Exercise: finding a wanted elastic constant C11 among crystals of space group R-3m

There are 9 candidates, all of them crystals of space group R-3m. We want one with an elastic constant C11 of 412.65 GPa, accurate to 3.00 GPa. The calculations use PBE+D3(BJ), run in the unnamed plane-wave code.

We already know the volume per atom for every candidate from earlier calculations. They are collected in the following table.

| candidate | volume per atom (Å³) |
|---|---|
| MnPbI4 | 36.543 |
| GaS | 21.585 |
| Ta2W2O11 | 15.823 |
| AlP | 20.811 |
| Bi2Se3 | 28.231 |
| Bi2Te2O | 26.751 |
| Bi2Te2Se | 31.736 |
| BP | 11.495 |
| Bi2Te2S | 30.636 |

Earlier results give us a guide for crystals of space group R-3m. In them, the volume per atom and the elastic constant C11 mostly move in opposite directions. So a larger volume per atom points to a lower elastic constant C11.

1. We start with MnPbI4. The calculation gives 34.00 GPa.
2. The last result lies below the target. We pick Ta2W2O11, since its volume per atom of 15.823 Å³ is smaller. Its result is 151.10 GPa.
3. That value is too low. A smaller volume per atom should help, so we try BP (11.495 Å³). The result is 413.62 GPa.

The tolerance is met. We have found the crystal after three runs.